For MgGeN2 (P3m1), the biaxial strain in the (0001) plane is adjusted until the density comes to 4.37 g/cm³, within 0.01 g/cm³. The density is calculated with r2SCAN+D3(BJ) in VASP. Runs are available only at -0.75, 0, +0.75 and +1.5 %.

The first run, at +1.5 %, gives 4.28 g/cm³. The last result was too low. The next setting was chosen on the side indicated by a known effect. That effect is that stretching a crystal usually lowers its density. With +0.75 %, the value is 4.32 g/cm³.

From a straight line through the last two runs, the target lies at about −0.19 %. At 0 %, the nearest setting, the result is 4.37 g/cm³. This is within the tolerance of the target, so the search stops.